Which of 13 crystals that contain arsenic has a band gap of 0.24 eV, within 0.05 eV? Calculations with AM05 in Quantum ESPRESSO 7.5 are run for one candidate at a time. Before these calculations, all structures had been relaxed with PBE.

For each candidate the mean atomic mass is known in advance, as listed below.

| candidate | mean atomic mass (u) |
|---|---|
| AlGeAsSe (P4/mmm) | 63 |
| GaInAsP (Pmc2_1) | 73 |
| Al4Sb3As (P-43m) | 69 |
| Li2BiAsO6 (R3) | 39 |
| NiAs2O6 (P-31m) | 34 |
| AlIn2AsP2 (P3m1) | 66 |
| GaIn2As2N (P3m1) | 77 |
| Al3InAs2P2 (Fmm2) | 51 |
| GaInAsP (I2_12_12_1) | 73 |
| Ga4As3P (R3m) | 67 |
| Al4In4Bi3As5 (Imm2) | 98 |
| La2Be3As4 (P-6m2) | 67 |
| Ga4As3P (Cm) | 67 |

In crystals that contain arsenic, the band gap and the mean atomic mass have mostly varied in opposite directions in earlier results. The search relies on this tendency when choosing candidates.

First, Li2BiAsO6 is examined. Its band gap is 1.56 eV.

Since the result is too high, a candidate with a higher mean atomic mass is chosen. GaIn2As2N has a mean atomic mass of 77 u and gives 0.00 eV.

The value falls short of the target, so the search moves to a lower mean atomic mass. The next candidate, Al4Sb3As, has 69 u. It yields 0.72 eV.

This result is too high. A crystal with a higher mean atomic mass is taken next. This is GaInAsP (Pmc2_1), with a mean atomic mass of 73 u, and it gives 0.23 eV.

This crystal meets the target of 0.24 eV within the tolerance. Four runs were needed in total.